Our target is a density of 5.314 g/cm³ for ZnSe (zinc blende), with a tolerance of 0.006 g/cm³. The setting we vary is the pressure, and each run uses PBE+D3(BJ) in CP2K 2026.2. The available settings are 0, 0.5, 1 and 1.5 GPa. Calculations at any other setting cannot be requested.

The search begins with a run at 1.5 GPa, which gives 5.356 g/cm³.

So far the result is too high, and pressure raises the density. The search therefore moves to 0.5 GPa, on the side that corrects this, and obtains 5.277 g/cm³.

The linear estimate from the last two runs is about 0.97 GPa, so the next run is at 1 GPa, the nearest available setting. It gives 5.317 g/cm³.

The result is within the tolerance, which ends the search.